The task in this entry is to find, among 9 crystals that contain arsenic, one whose formation energy is -0.376 eV/atom within 0.050 eV/atom. Each candidate is calculated separately with SevenNet-0+D3(BJ) in SevenNet 0.13.0.

The volume per atom of each candidate is known from earlier calculations and is listed below.

| candidate | structure | volume per atom (Å³) |
|---|---|---|
| InAsO4 | P3_121 | 15.00 |
| In2AsP | R3m | 26.81 |
| AlGa2InSbAs3 | R3m | 25.42 |
| Mg2As2O7 | C2/m | 12.01 |
| CdGeAs2 | I-42d | 25.31 |
| Ga2AsP | R3m | 21.42 |
| AlGa4As4P | R3m | 22.28 |
| Ga2SbAs | Pmm2 | 25.56 |
| Al2AsP | R3m | 21.48 |

In earlier results for crystals that contain arsenic, crystals with a larger volume per atom mostly had a higher formation energy. I rely on this when picking the next candidate. I start with Mg2As2O7 and obtain -1.935 eV/atom. To bring the value up I take CdGeAs2, whose volume per atom of 25.31 Å³ is larger. It yields -0.049 eV/atom. Drawing a straight line through the two latest results, I expect the target at a volume per atom of roughly 23.00 Å³. Among those left, AlGa4As4P, at 22.28 Å³, is nearest, and I obtain -0.354 eV/atom. The search is complete after three runs, since this is the crystal sought.